# A search among crystals of space group P2 that contain oxygen for a given mean nearest-neighbour distance

Among 13 crystals of space group P2 that contain oxygen, a crystal is sought whose mean nearest-neighbour distance is 1.8105 Å, to within 0.0100 Å. For this purpose the mean nearest-neighbour distance is calculated candidate by candidate with MACE-MPA-0 using MACE 0.3.16. The candidates are listed below together with their mean atomic mass, which is already known.

```
candidate   mean atomic mass (u)
ZrSiGeO6                    32.0
AlSiGeO6                    24.9
HfTiMo2O8                   45.5
HfTiV2O8                    38.0
Li2ZnGe2O6                  29.1
Dy2TaNbO8                   60.6
TiSiGeO6                    27.2
TiSiO4                      23.3
SiGeSnPbO8                  46.2
ZrHfSi2O8                   37.8
HfSiGeO6                    41.7
MgZnW2O8                    48.8
ZrHf2NbO8                   55.8
```

For crystals of space group P2 that contain oxygen, a higher mean atomic mass has mostly been found to go with a larger mean nearest-neighbour distance in earlier results, and the choice of the next candidate is guided accordingly.

The search begins with ZrHf2NbO8, and its mean nearest-neighbour distance is found to be 2.0701 Å.

To lower the result, a crystal with a lower mean atomic mass is required, and ZrSiGeO6, with 32.0 u, is selected. It gives 1.7091 Å.

A straight line through the last two results places the target at a mean atomic mass of about 38.7 u. Of the candidates left, HfTiV2O8 comes nearest, with 38.0 u, and it gives 1.9163 Å.

From a straight line through the two most recent results, a mean atomic mass of about 34.9 u is expected to meet the target. The next candidate is ZrHfSi2O8, whose mean atomic mass of 37.8 u comes closest, and the result is 1.8114 Å.

With this, the crystal that was sought has been found.